We want the biaxial strain in the (001) plane at which the strain normal to the plane of NbW2Mo2 (Fmm2) reaches -1.4 %, within 0.1 %. PBEsol calculations in VASP answer this. We can run the calculation only at -1.5, -0.75, +0.75 and +1.5 %.

At -1.5 % the calculation gives 1.4 %. Our current result is too high. Because a crystal that is stretched in a plane usually gets thinner across it, we choose -0.75 % next. That run gives 0.7 %. Fit a straight line to the last two points. It predicts the target at about +1.50 %. At +1.5 %, the nearest setting, we obtain -1.4 %. We are within the tolerance now, and the search stops after three runs.

The table below gives the runs in the sequence they were made.

```
strain (%)  normal strain (%)
-1.5                      1.4
-0.75                     0.7
1.5                      -1.4
```